# Screening crystals that contain boron for a target volume per atom

I am looking for a crystal among 12 crystals that contain boron whose volume per atom is 12.4 Å³, give or take 0.3 Å³. Each candidate is calculated separately with PBE in VASP. I start from the mean atomic mass, which is available for all candidates:

```
candidate           mean atomic mass (u)
V2NiB2 (Pnnm)                       36.4
Al2GaBSb4 (Cm)                      77.7
NaCo3B (P6/mmm)                     42.1
MgFe2B2 (I4/mmm)                    31.5
WB (Cmcm)                           97.3
ErCo4B4 (P4_2/nmc)                  49.6
Fe2NiPdB2 (Fmm2)                    49.7
Ru6Si2B (P-62m)                     74.8
Co6Pb5B2 (P-62m)                   108.6
ErFe2Co2B (Cmm2)                    67.9
FeNiB (Amm2)                        41.8
Dy3Co11B4 (P6/mmm)                  65.5
```

My choice follows a trend from earlier results for crystals that contain boron: a higher mean atomic mass mostly means a larger volume per atom.

For MgFe2B2, the first candidate, I get 10.0 Å³. That is too low, so the next candidate should have a higher mean atomic mass. I chose NaCo3B, whose mean atomic mass is 42.1 u. It gives 11.6 Å³. A straight line through the last two points gives a target mean atomic mass of roughly 47.4 u. Among those left, ErCo4B4 is closest at 49.6 u, and its result is 9.6 Å³. With ErCo4B4 the result moved away from the target. So mean atomic mass alone does not settle it, and I continue. Since the result is below the target, I picked a crystal with a higher mean atomic mass: Dy3Co11B4, at 65.5 u. It gives 11.8 Å³. A straight line through the last two results puts the target at a mean atomic mass of about 69.8 u. Of the remaining candidates, ErFe2Co2B comes nearest (67.9 u), and it gives 12.5 Å³. That matches the target of 12.4 Å³, and the search ends after five runs.